This memo tracks a search over 12 crystals that contain aluminium. Target formation energy: -1.481 eV/atom, within 0.100 eV/atom. Runs use SevenNet-l3i5+D3(BJ) in SevenNet 0.13.0, one crystal at a time. Earlier runs already give the volume per atom for all candidates. See the table.

| candidate | structure | volume per atom (Å³) |
|---|---|---|
| LaAl2BiO6 | P4_2/mcm | 10.83 |
| Al4SbAs2P | Amm2 | 23.69 |
| AlGa2InO6 | P-3m1 | 10.82 |
| AlInCu2O4 | C2/m | 11.90 |
| Sc2AlGaS6 | Cm | 19.75 |
| InAlN2 | P3m1 | 13.01 |
| LaAlO3 | Imma | 10.91 |
| AlInPO5 | P1 | 11.84 |
| NbAlO4 | P-4m2 | 9.97 |
| YAlO3 | Imma | 10.23 |
| Al3InO6 | Cm | 10.66 |
| AlNO4 | P3_221 | 10.43 |

In earlier results for crystals that contain aluminium, volume per atom and formation energy mostly rise together. A larger volume per atom points to a higher formation energy. The next candidate is picked on that basis. First candidate: NbAlO4. Its formation energy is -2.562 eV/atom. Too low. Next is a crystal with a larger volume per atom: InAlN2, at 13.01 Å³. It gives -0.654 eV/atom. Linear estimate from the last two results: volume per atom near 11.69 Å³. Closest remaining candidate: AlInPO5, at 11.84 Å³. Result: -2.260 eV/atom. A linear estimate puts the target at about 12.41 Å³ in volume per atom. The nearest candidate left is AlInCu2O4, with 11.90 Å³. Result: -1.569 eV/atom. This crystal fits the target -1.481 eV/atom. The search ends here, after four runs.